**Screening crystals of space group Cm by effective electron mass**

The aim is to find, among 12 crystals of space group Cm, a crystal whose effective electron mass comes to 0.16 mₑ within 0.02 mₑ. The effective electron mass of one candidate at a time is calculated with PBEsol in VASP. Values of the band gap for all candidates, taken from earlier calculations, appear in the following table.

```
candidate      band gap (eV)
Mg2GeSnO6               0.39
Al7InSb2As2P4           0.60
ScAlGaInS6              1.37
AlGa4BN6                2.49
Ta2O5                   3.07
K4AgAuP2                0.96
Zn4Be2Te2Se3S           0.98
CaGaTlN2                0.58
Li4SiGeO6               4.16
Al2InBiP2               0.42
Cs3Mg3BrCl8             4.63
YAl3In2N6               1.51
```

Since earlier results for crystals of space group Cm show that those with a larger band gap mostly also have a larger effective electron mass, the band gap served as a guide in choosing the next candidate.

For AlGa4BN6, the first crystal tried, the result is 0.26 mₑ.

Since the value lies above the target, the search moves to a smaller band gap and takes YAl3In2N6 (1.51 eV), which yields 0.21 mₑ.

From a straight line through the previous two points, the target should correspond to a band gap of about 0.53 eV. The candidate nearest to this is CaGaTlN2, with 0.58 eV, which gives 0.12 mₑ.

According to a linear estimate based on the last two results, a band gap of about 0.99 eV should meet the target. Of the remaining candidates, Zn4Be2Te2Se3S lies closest at 0.98 eV, and the calculation returns 0.17 mₑ.

That result matches the target of 0.16 mₑ, so this crystal is the one that was sought.